We want the strain along [100] under uniaxial stress at which the uniaxial stress of GaIn3Bi3Sb (Pmm2) reaches 0.109 GPa, within 0.030 GPa. vdW-DF-C09 calculations in SIESTA 5.4.2 answer this. We restrict the search to the settings we can compute, which are -1, -0.5, +0.5 and +1 %.

Run one uses −0.5 % and yields −0.123 GPa. Our current result is too low. Because more stretching needs more tensile stress, we choose +1 % next. That run gives 0.278 GPa. Fit a straight line to the last two points. It predicts the target at about +0.37 %. At +0.5 %, the nearest setting, we obtain 0.126 GPa. This meets the target of 0.109 GPa. The search ends.